Finding a crystal with the wanted mean nearest-neighbour distance among crystals of space group P-6m2

Which of 13 crystals of space group P-6m2 has a mean nearest-neighbour distance of 2.54 Å, within 0.02 Å? We calculate the mean nearest-neighbour distance one candidate at a time with PET-OMat-S in UPET 0.3.1.

The table lists the mean atomic mass of each candidate, which is already known.

| candidate | mean atomic mass (u) |
|---|---|
| Cr4GaInC2 | 52.1 |
| Hf2Nb3N5 | 70.6 |
| CoCuRu2 | 81.2 |
| Co3Pd | 70.8 |
| NbWB4 | 53.3 |
| Rb2VCS | 53.2 |
| TaMn6Al3As3 | 62.8 |
| Al6CuRu | 40.8 |
| Cu4Te3Se | 89.5 |
| ZrMoC2 | 52.8 |
| Mn2CoCuGe2 | 62.9 |
| InCd3As2P | 90.4 |
| BaV2PbO6 | 54.2 |

Earlier results for crystals of space group P-6m2 show that those with a higher mean atomic mass mostly have a larger mean nearest-neighbour distance. We use this to guide the choice.

First comes Cr4GaInC2, with a result of 2.17 Å.

We need a higher result, so we take CoCuRu2, with a higher mean atomic mass of 81.2 u. The calculation gives 2.55 Å.

The search therefore ends with this crystal as the one we are looking for.